The task is to find the strain along [110] under uniaxial stress that gives La2AsN (P4/mmm) a density of 6.29 g/cm³, to within 0.01 g/cm³. The density is calculated with PBEsol in VASP 6.6.1. Only the settings -1.2, 0, +1.2 and +2.4 % can be computed.

The first run, at 0 %, gives 6.40 g/cm³. The current value is too high. Since stretching a crystal usually lowers its density, the setting should move accordingly. The next run uses +1.2 %. Its value is 6.35 g/cm³.

By a linear estimate, the target lies at about +2.6 %. The closest setting we can use is +2.4 %, which gives 6.30 g/cm³. This lies within the tolerance. The search ends here.